Which of the films that contain arsenic has the wanted ionisation energy?

Out of 10 films that contain arsenic, which one has an ionisation energy of 5.736 eV (within 0.030 eV)? To find out, we calculated the ionisation energy for the candidates one after the other, using revTPSS in VASP 6.6.1. For the crystal structures we relied on a previous relaxation done with r2SCAN.

From earlier calculations we already know the band gap for every candidate. These values are shown here:

| candidate | crystal structure | film | band gap (eV) |
|---|---|---|---|
| Al4SbAsP2(11-20) | R3m | 4.1 Å | 2.07 |
| In3Sb2As(010) | Imm2 | 20.3 Å | 0.22 |
| In3AsP2(010) | Imm2 | 18.9 Å | 0.77 |
| GaIn2SbAs2(100) | Imm2 | 8.6 Å | 1.07 |
| InAs(110) | zinc blende | 4.3 Å | 1.65 |
| B3SbAs2(11-20) | P3m1 | 7.0 Å | 0.35 |
| Al7As5P2(110) | – | 14 Å, P at the surface | 0.87 |
| PtSbAs(001) | P2_13 | 6.2 Å | 0.34 |
| CdGeAs2(110) | I-42d | 8.4 Å | 0.68 |
| Al5SbAs3P(11-20) | R3m | 4.0 Å | 2.04 |

Our choice was guided by earlier results for films that contain arsenic, where those with a larger band gap mostly also have a higher ionisation energy. The first candidate is B3SbAs2(11-20), and its ionisation energy comes out as 5.033 eV. This is lower than we want, so we went to InAs(110), whose band gap of 1.65 eV is larger. We get 5.125 eV. Since this is too low, the next candidate should have a larger band gap. We chose Al4SbAsP2(11-20) (2.07 eV) and got 5.716 eV. This crystal fits the target of 5.736 eV, and the search ends after three runs.